Lattice parameter b of AlGa2In2Sb5 (Cm) as a function of share of Sb replaced by As

The aim is to find the share of Sb replaced by As at which AlGa2In2Sb5 (Cm) has a lattice parameter b of 4.3125 Å, within 0.0200 Å. The lattice parameter b is calculated with PBE in VASP. The available settings are limited to 0, 40, 60, 80 and 100 %.

The first run, at 40 %, gives 4.3910 Å. This is too high, and one run does not show in which direction to go, so a second run is made at 60 %. It gives 4.3199 Å. This meets the target of 4.3125 Å within the tolerance, and no further runs are needed.